Among 10 crystals that contain vanadium, a crystal with a formation energy within 0.060 eV/atom of −0.494 eV/atom is sought. Each candidate is calculated in turn with PBEsol, using VASP.

The following table gives each candidate with its mean nearest-neighbour distance, taken from earlier calculations.

```
candidate      structure  mean nearest-neighbour distance (Å)
VWSi3Ge             Amm2                                2.575
Ba3VGa3Si2O14       P321                                1.852
HfV2N3             P-3m1                                2.095
TaNb3VN5              Cm                                2.151
VInO4               Cmmm                                1.905
V3WC4              Pm-3m                                2.095
TaVWSi6             I4mm                                2.565
V2TeSe             P-6m2                                2.608
V2SO2             I4_1md                                1.948
V2WCN2                Pm                                1.951
```

Among crystals that contain vanadium, a larger mean nearest-neighbour distance has mostly gone with a higher formation energy in earlier results, and the search uses this as a guide.

The first candidate is VInO4, with a formation energy of −1.951 eV/atom.

Below the target, the search moves to a larger mean nearest-neighbour distance and takes TaVWSi6 (2.565 Å). This gives −0.493 eV/atom.

With a result inside the tolerance, this is the crystal sought, found after two runs.